Here we search among crystals. There are 10 crystals that contain bismuth to choose from. We want a Debye temperature of 320 K (within 10 K). Each calculation uses VASP 6.6.1 with HSE06 and covers one candidate.

Below is the known mean atomic mass of each candidate.

```
candidate	structure	mean atomic mass (u)
YBiO3	P-3m1	69
NaBeBi	P6_3/mmc	80
Bi2O3	P-3m1	93
Li2Mg2BiAs	P-4m2	58
GaWBiO6	P312	62
GaBiSO6	P312	45
YBiO3	P3m1	69
GaBiSeO6	P312	50
GaBiTeO6	P312	56
NbRuBi	half-Heusler	134
```

Here a rule from crystals that contain bismuth helps. As the mean atomic mass goes up, the Debye temperature mostly goes down in these crystals. We choose accordingly.

Our first calculation is for GaBiTeO6. It gives 441 K.

Since the value exceeds the target, the next candidate should have a higher mean atomic mass. This is Bi2O3, at 93 u, which yields 226 K.

From a straight line through the last two results, we expect the target near a mean atomic mass of 77 u. Among those left, NaBeBi is nearest, with 80 u. There we get 231 K.

Since the value is too low, a crystal with a lower mean atomic mass is chosen next. This is Li2Mg2BiAs, with 58 u, and it gives 314 K.

This crystal meets the target, 320 K, and we stop after four runs.